Calculations with HSE06 in VASP 6.6.1 are used to find which of 16 films with (11-20) faces that contain selenium has an ionisation energy of 4.6 eV, within 0.1 eV. They are made for one candidate at a time. The geometry of each crystal comes from an earlier relaxation with PBEsol, which is a different method from the one used here. The table below lists the band gap of each candidate, as known from earlier calculations.

| candidate | crystal structure | film | band gap (eV) |
|---|---|---|---|
| Ge4SnTe4Se(11-20) | R3m | 8.4 Å | 0.970 |
| Pb2SeS(11-20) | R-3m | 4.2 Å | 2.283 |
| K3Ca3Se2C3O7F3(11-20) | – | 8 Å, Se at the surface | 3.735 |
| BaTiSe3(11-20) | P3m1 | 4.5 Å | 2.545 |
| Zn3Cd2Se2S3(11-20) | R3m | 4.0 Å | 3.494 |
| Mg5SeS4(11-20) | R3m | 6.0 Å | 3.862 |
| Pb2TeSe(11-20) | R-3m | 4.4 Å | 1.859 |
| Cd2HgTe2Se(11-20) | P3m1 | 4.5 Å | 2.452 |
| Zn3SeS2(11-20) | P3m1 | 7.7 Å | 3.460 |
| MgZnSe2(11-20) | P3m1 | 8.2 Å | 3.470 |
| SnPb4TeSe4(11-20) | R3m | 6.5 Å | 0.796 |
| Sn2SeS(11-20) | R-3m | 8.3 Å | 1.228 |
| MgCdSe2(11-20) | R3m | 4.3 Å | 3.380 |
| CdHgTeSe(11-20) | – | 9 Å, Se at the surface | 1.421 |
| YInTeSe(11-20) | R3m | 6.3 Å | 1.691 |
| MgCdSeS(11-20) | R3m | 4.2 Å | 3.605 |

The choice is guided by what earlier results show for films with (11-20) faces that contain selenium: a larger band gap usually comes with a higher ionisation energy.

The first candidate is MgCdSe2(11-20), whose ionisation energy comes out as 6.7 eV.

Since the value is too high, the next candidate is Ge4SnTe4Se(11-20), with a smaller band gap of 0.970 eV. Its result is 4.9 eV.

To bring the value down, we move to a smaller band gap and take SnPb4TeSe4(11-20), at 0.796 eV. The calculation gives 4.7 eV.

Since the result is within the tolerance, the search has found its crystal.